Screening crystals that contain titanium for extinction coefficient at 589 nm

Among 10 crystals that contain titanium, one with an extinction coefficient at 589 nm of 2.91, to within 0.10, is sought. Each candidate is calculated in turn with r2SCAN in VASP 6.6.1.

For each candidate, the band gap is known from earlier calculations:

| candidate | band gap (eV) |
|---|---|
| Ti2FeNiO6 (R3) | 0.23 |
| TiPbSe3 (cubic perovskite) | 0.00 |
| TiTaSn2O6 (Fm-3m) | 0.00 |
| TiPt (CsCl type) | 0.00 |
| CaTiO3 (cubic perovskite) | 2.33 |
| TiNiO3 (R-3) | 2.14 |
| Zr2TiMoN2 (Amm2) | 0.00 |
| TiGeO4 (I-4) | 4.58 |
| TiSnBr6 (Fm-3m) | 1.50 |
| TiS2 (Fd-3m) | 0.00 |

The choice among crystals that contain titanium is guided by earlier results. Within crystals that contain titanium, a larger band gap mostly comes with a lower extinction coefficient at 589 nm. For TiGeO4, the first candidate, the extinction coefficient at 589 nm comes out as 0.00. The target lies above this value, so Ti2FeNiO6, at a smaller band gap of 0.23 eV, is calculated next: 0.08. Since the value is below the target, TiPbSe3 is chosen for its smaller band gap of 0.00 eV. Its result is 2.94. This crystal satisfies the target, and no further candidates are needed.